For La2SO2 (P-3m1) we seek the pressure that brings its band gap to 3.067 eV, allowing a tolerance of 0.005 eV. The calculations are run with PBEsol in Quantum ESPRESSO. It should be borne in mind that the computations are limited to 0, 2, 4, 6 and 8 GPa.

A first calculation at 0 GPa yields 2.979 eV. With the first run made at a limit of the range and its value too low, settings on only one side are left for consideration. 4 GPa is selected next. The result is 3.043 eV. Drawing a straight line through the two most recent results, we expect the target near 5.5 GPa. We therefore run at 6 GPa, the closest setting to hand, and obtain 3.067 eV. That result is close enough to the target of 3.067 eV, and the search ends after three runs.